The question was at which biaxial strain in the (001) plane the mean nearest-neighbour distance of HfSiO4 (I4_1/amd) would reach 1.724 Å, within 0.001 Å, and we answered it with PBEsol calculations in the unnamed plane-wave code. Only the settings 0, +1, +2 and +3 % are admissible for the calculations.

To begin with we ran at 0 %, and the result was 1.711 Å. Since stretching a crystal usually moves its atoms apart, and our value was too low, we went to +2 % next. It came out at 1.724 Å. This was close enough to 1.724 Å, so no further runs were needed.